## Finding the strain along [110] under uniaxial stress at which MgF2 (fluorite) attains a chosen minimum direct gap

I sought the strain along [110] under uniaxial stress at which the minimum direct gap of MgF2 (fluorite) reaches 6.837 eV within 0.005 eV, using PBE calculations in FLEUR. Calculations can be carried out only at the following settings: -3, -2, -1 and 0 %.

The first run, at -3 %, gave 6.771 eV. My first run, at an end of the range of settings, fell short of the target. With every remaining setting on one side of it, I continued with -2 % and obtained 6.804 eV.

From a linear estimate through the last two points, the target should lie at roughly -1.0 %. I chose -1 % as the nearest available setting, which gave 6.835 eV. This is close enough to 6.837 eV to fall within the tolerance, so no further runs were needed.